Calculations with PBE in VASP 6.6.1 are used to find the pressure that brings the volume per atom of NiCu2Sn (F-43m) to 13.08 Å³, within 0.06 Å³. Calculations can be done at 0, 5, 10 and 15 GPa and at no other setting.

The search begins at 15 GPa, with a result of 12.76 Å³. It is known that pressure lowers the volume per atom. With the current value too low, the search continues at 10 GPa, which yields 13.10 Å³. This is within the tolerance, and the search ends. Between the runs, an interpolation gives about 10.29 GPa as the setting for exactly 13.08 Å³.